I sought, among 11 crystals that contain selenium, a crystal with a density of 5.512 g/cm³ within 0.100 g/cm³. The density was computed with r2SCAN+rVV10 in the unnamed code, one candidate at a time.

The table below gives the mean atomic mass of every candidate, which was known before the search began.

| candidate | structure | mean atomic mass (u) |
|---|---|---|
| Ge4SnTe4Se | R3m | 100 |
| NbW2MoSe4S4 | P-6m2 | 83 |
| GeSnPb6Se8 | Cm | 129 |
| H2SeC6S2I2 | P-1 | 36 |
| As2SeS2 | Cm | 59 |
| HgPbSe2 | P3m1 | 141 |
| In8TeSe6S | P3m1 | 97 |
| YBi3Se2O4 | Amm2 | 94 |
| Sc2GeTe3Se | Imm2 | 89 |
| NbMoSeS3 | Pm | 61 |
| Ge2Sn2Se3S | Pm | 81 |

To choose among the candidates, I rely on a trend seen in earlier results for crystals that contain selenium: where the mean atomic mass is higher, the density is mostly higher as well. The first candidate is HgPbSe2, with a density of 7.013 g/cm³. The result is above the target. Moving to a lower mean atomic mass, I took Ge4SnTe4Se, at 100 u, which gives 6.062 g/cm³. A linear estimate from the last two results places the target near a mean atomic mass of 76 u. The closest remaining candidate is Ge2Sn2Se3S (81 u), which gives 5.454 g/cm³. That matches the target of 5.512 g/cm³, and the search among the crystals is complete.